Matching a desired effective electron mass within crystals of space group P4/nmm

We search 11 crystals of space group P4/nmm for an effective electron mass of 0.333 mₑ within 0.020 mₑ. The effective electron mass of each candidate is calculated separately with r2SCAN+rVV10 in the unnamed plane-wave code.

For each candidate, the band gap has been calculated before. These values are summarised in the table that follows.

```
candidate  band gap (eV)
NaAgSe             0.523
SnPbBr4            1.432
SnPbF4             3.630
Pb2SeS             0.536
MgSnS2             0.736
SnPbCl4            2.096
LaBiS2O            1.093
MgSnSe2            0.493
SrSnBr4            2.848
LaBiTe2O           0.682
ZnSnO2             1.454
```

We rely on a trend found in earlier results for crystals of space group P4/nmm. A larger band gap there mostly comes with a larger effective electron mass. This trend informs which candidate to try.

Starting with SnPbF4, the result is 0.646 mₑ. Too high a result calls for a smaller band gap. The candidate SnPbCl4, at 2.096 eV, gives 0.368 mₑ. Since the value is too high, ZnSnO2 is taken next for its smaller band gap of 1.454 eV. The result is 0.348 mₑ. The result agrees with the target of 0.333 mₑ within the tolerance. This crystal is the one looked for.